Finding a crystal with a given minimum direct gap among crystals of two elements

The question is which of 12 crystals of two elements has a minimum direct gap of 4.874 eV within 0.200 eV. To answer it, we calculate the minimum direct gap with optB88-vdW in CP2K 2026.2, taking the candidates one by one. Each candidate's volume per atom is already available from earlier calculations, and the table below sets these values out.

```
candidate	structure	volume per atom (Å³)
SiO2	P6_222	13.809
HfO2	I4_1/amd	13.880
Si4Ge	R-3m	21.042
AuI	P4_2/ncm	33.142
Al2O3	R-3c	8.683
TiCl4	C2/c	24.424
CaF2	fluorite	13.743
SiGe	Imm2	22.093
CdS2	Pa-3	21.890
Ga2O3	R3m	10.697
YN	rock salt	14.745
B6P	R-3m	8.749
```

For crystals of two elements, earlier results suggest that the volume per atom and the minimum direct gap tend to move in opposite directions: a larger volume per atom mostly comes with a smaller minimum direct gap. This helps us choose among the candidates. Beginning with CaF2, we find a minimum direct gap of 7.469 eV. As the last result is too high, we pick CdS2, whose volume per atom of 21.890 Å³ is larger, and find 1.331 eV. The straight line through the two most recent results reaches the target at a volume per atom of about 17.187 Å³. Choosing the nearest remaining crystal, YN with 14.745 Å³, we find 0.625 eV. The rule of thumb fails for YN, whose result lies further from the target, and this reminds us that the volume per atom is not the only influence. We carry on with the search. As the last result is too low, we pick SiO2, whose volume per atom of 13.809 Å³ is smaller, and find 6.477 eV. This is too high, so a crystal with a larger volume per atom is chosen next: HfO2, with a volume per atom of 13.880 Å³. It gives 4.832 eV. This crystal thus meets the target of 4.874 eV within the tolerance, and the search is complete after five runs.